Search among 11 crystals that contain zinc for a volume per atom of 20.939 Å³ within 0.400 Å³, calculating one candidate at a time with LDA in VASP 6.6.1.

Each candidate with its known mean atomic mass:

\begin{tabular}{lr}
\hline
candidate & mean atomic mass (u) \\
\hline
Mg3ZnO4 (R-3m) & 25.3 \\
ZnIn2SnO4 (P-3m1) & 59.7 \\
ZnCu2SiS4 (I-42m) & 43.6 \\
Zn3SeC (Pmmm) & 57.4 \\
La2ZnAlAg4 (R-3m) & 100.2 \\
TiZnAu6 (P4/mmm) & 161.9 \\
Zn2SeS (P-4m2) & 60.4 \\
MgZn5Se6 (P3m1) & 68.8 \\
ZnHgS2 (R-3m) & 82.5 \\
Zn4CdTe5 (I-4m2) & 101.2 \\
VZn3 (Cu3Au type) & 61.8 \\
\hline
\end{tabular}

In earlier results for crystals that contain zinc, the volume per atom is mostly larger when the mean atomic mass is higher. This is used to pick candidates. Start with ZnHgS2. Its volume per atom is 17.625 Å³. The result is too low, so Zn4CdTe5 follows, its mean atomic mass higher at 101.2 u. Result 28.225 Å³. By a straight line through the last two points, the target lies near 88.3 u in mean atomic mass. La2ZnAlAg4 (100.2 u) is nearest and gives 20.725 Å³. This crystal meets the target of 20.939 Å³ within tolerance. Search ends.